The aim was to identify the biaxial strain in the (0001) plane at which GeC (P6_3mc) has a maximum zone-centre phonon frequency without LO shift of 787.6 cm⁻¹, within 2.0 cm⁻¹. To this end, LDA calculations were carried out with CP2K 2026.2. Only the settings -2, -1, 0, +1 and +2 % could be sampled in the calculations.

The search was started at 0 %, where 793.7 cm⁻¹ was found. The value was too high. To establish the direction of the change, a further run was carried out at −2 %, which gave 810.2 cm⁻¹.

A straight line through the last two runs reaches the target at about +0.7 %. The nearest available setting, +1 %, gave 786.5 cm⁻¹. The deviation from the target of 787.6 cm⁻¹ is smaller than the tolerance, and the search was stopped at this point.